The density of WMo2 (Fmmm) should come to 12.82 g/cm³, within 0.03 g/cm³. The question is which biaxial strain in the (100) plane achieves this, and PBE calculations in VASP 6.6.1 settle it. The calculations could be run only at -2, -1, 0, +1 and +2 %.

The search begins at 0 %, which gives 13.05 g/cm³. The value stands too high at this point. Because stretching a crystal usually lowers its density, the right move is clear. The search goes to +2 %. There it finds 12.71 g/cm³.

Following a straight line through the last two points leads to about +1.4 %. The nearest setting on offer is +1 %, and it yields 12.88 g/cm³. The search ends without a match. Settings +1 % and +2 % are neighbours, and the target of 12.82 g/cm³ lies between their results. Neither result is within the tolerance, though. The closer of the two is +1 %, at 12.88 g/cm³. A straight line between them would reach the target at about +1.4 %.